Target: a Drude plasma energy of 8.747 eV for Al2Cu (I4/mcm), within 0.010 eV, set by strain along [001] under uniaxial stress. Runs use PBEsol in VASP. Calculations are available only at -1.2, 0, +1.2 and +2.4 %.

The first run, at +2.4 %, gives 8.922 eV. Since the first run, at an extreme setting, came out too high, only the settings on one side remain. Setting +1.2 % follows and gives 8.822 eV. A linear estimate from the last two runs puts the target near +0.3 %. The closest setting available is 0 %, which gives 8.744 eV. This meets the target within the tolerance, and no further runs are needed.